**The pressure at which Na2SeO (P-6m2) reaches a target mean nearest-neighbour distance**

Which pressure gives Na2SeO (P-6m2) a mean nearest-neighbour distance of 2.3583 Å, within 0.0050 Å? We address this with PET-MAD-S 1.6 calculations in UPET. Calculations are available only at 0, 2.5, 5 and 10 GPa.

The first run, at 5 GPa, gives 2.2914 Å. The result to date is too low. The next step follows from the fact that pressure usually brings the atoms closer together. Setting 2.5 GPa gives 2.3192 Å. We draw a straight line through the last two results. It reaches the target at about -1.0 GPa. At 0 GPa, the nearest option, we obtain 2.3564 Å. With this result inside the tolerance, the search stops.